We want to find the biaxial strain in the (001) plane at which the mean nearest-neighbour distance of RuO2 (rutile) comes to 1.90 Å, to within 0.01 Å, and use r2SCAN calculations in VASP for this purpose. The calculations can only be run at the following settings: -2.4, -1.2, 0, +1.2 and +2.4 %.

Our first run is at 0 %. It gives 1.94 Å. Our current result is too high. We know from physics that stretching a crystal usually moves its atoms apart. This points to -1.2 % as the next setting, and the calculation gives 1.92 Å. Drawing a straight line through the last two results, we expect the target near -2.4 %. We run the closest available setting, -2.4 %, and obtain 1.90 Å. The result therefore meets the target of 1.90 Å within the tolerance, and we end the search.